Adjusting share of Ta replaced by Nb to reach a target volume per atom in TaS2 (P6_3/mmc)

For TaS2 (P6_3/mmc), the question is which share of Ta replaced by Nb gives a volume per atom of 18.901 Å³, with a tolerance of 0.010 Å³. The runs use rev-vdW-DF2 in VASP. Calculations are available only at 0, 25, 50, 75 and 100 %.

The calculation at 0 %, the first in the series, gives 19.063 Å³. At the first setting, which lies at the edge of the range, the value was too high. The search continues on the only side left, with 25 %, and the result is 19.031 Å³.

The last step went the right way but not far enough, so the next run is at 75 %, further on. It gives 18.902 Å³. The result is within the tolerance, and with that the search is complete after three runs.